The task is to find a crystal with a Young's modulus of 124.8 GPa, within 7.0 GPa, among 15 crystals that contain gallium. Calculations run one by one with SevenNet-l3i5 in SevenNet 0.13.0.

Earlier calculations give the volume per atom for every candidate. These values are listed here.

```
candidate           volume per atom (Å³)
YGaN2 (Pmc2_1)                     14.88
AlGaCu2O4 (P2/m)                   10.76
YGaCu2S4 (I-4)                     21.35
GaIrO4 (I4_1md)                    10.73
Ga3AlN4 (Pm)                       11.45
Y6AlGaC2 (Fm-3m)                   23.27
Al2Ga2InP5 (Imm2)                  21.81
ScAlGaInSe6 (R3)                   23.69
Lu6AlGaO12 (R-3)                   12.69
AlGaIn3P3N2 (Cm)                   18.98
Ga3In2As5 (C2)                     26.04
Zn3Ga2O6 (R3m)                     11.57
Al2Ga4As3P3 (P3m1)                 22.18
Ga6PN5 (Cm)                        12.86
Al5GaSb3As3 (Pm)                   27.13
```

Among crystals that contain gallium, a larger volume per atom mostly goes with a lower Young's modulus. This is known from earlier results. The search uses it to pick candidates.

1. Al2Ga2InP5 is calculated first. It gives 99.0 GPa.
2. The result is below the target. AlGaIn3P3N2 has a smaller volume per atom (18.98 Å³) and is tried next. It gives 82.8 GPa.
3. AlGaIn3P3N2 went the wrong way. So the volume per atom alone does not decide the result. The search continues. To bring the value up, we pick a crystal with a smaller volume per atom: YGaN2, at 14.88 Å³. This gives 89.5 GPa.
4. The value is too low, so the search moves to a smaller volume per atom. Zn3Ga2O6 has 11.57 Å³, and its result is 122.4 GPa.

This crystal fits. The search is complete after four runs.